Tuning the Young's modulus of Cu2HgSiS4 (I-42m) by share of S replaced by Se

The aim is to find the share of S replaced by Se that gives Cu2HgSiS4 (I-42m) a Young's modulus of 67.65 GPa, to within 0.40 GPa. Runs with PET-MAD-S 1.6 in UPET settle the question. Runs are available only at the following settings: 0, 25, 50, 75 and 100 %.

At 50 %, the starting point, the result is 69.06 GPa. Since the result lies above the target and one run says nothing about the trend, a second run is made at 100 %. It yields 66.68 GPa. Drawing a straight line through the last two results puts the target near 80 %. The closest setting on offer is 75 %, and it gives 67.64 GPa. That is within the tolerance of the target, so the search ends after three runs in total.